The mean nearest-neighbour distance of crystals of space group C2/m and the search for a specified value

This search examines 15 crystals of space group C2/m for a mean nearest-neighbour distance of 2.72 Å, with a tolerance of 0.02 Å. Each candidate is calculated individually with rev-vdW-DF2, using VASP. The mean atomic mass of each candidate is already known and is listed below.

| candidate | mean atomic mass (u) |
|---|---|
| NiAsSe3 | 74 |
| BiBr3 | 112 |
| WMoSe4 | 99 |
| Pt3SnTe8 | 144 |
| MnCdCl4 | 52 |
| Ga2NiS4 | 47 |
| LiFeI4 | 95 |
| CrPS3 | 36 |
| BiBr | 144 |
| TaTe2 | 145 |
| FePSe3 | 65 |
| ScMnSe3 | 67 |
| TaMoS4 | 68 |
| NiPbCl4 | 68 |
| MnSbSe3 | 83 |

Earlier results for crystals of space group C2/m show that those with a higher mean atomic mass mostly have a larger mean nearest-neighbour distance. This guides the choice of candidates.

Starting with FePSe3, one obtains a mean nearest-neighbour distance of 2.33 Å. The value is below the target. A higher mean atomic mass is therefore sought, and BiBr3 (112 u) is calculated next, giving 2.89 Å. A straight line through the last two results puts the target at a mean atomic mass of about 98 u. Of the remaining candidates, WMoSe4 comes closest, at 99 u, and gives 2.54 Å. The screening stops here without a result. Taken together, the computed values and the selection rule indicate a mean atomic mass between 99 u and 112 u for the wanted crystal, and none of the candidates still untried lies in that range. The value closest to the target of 2.72 Å was 2.89 Å, obtained for BiBr3.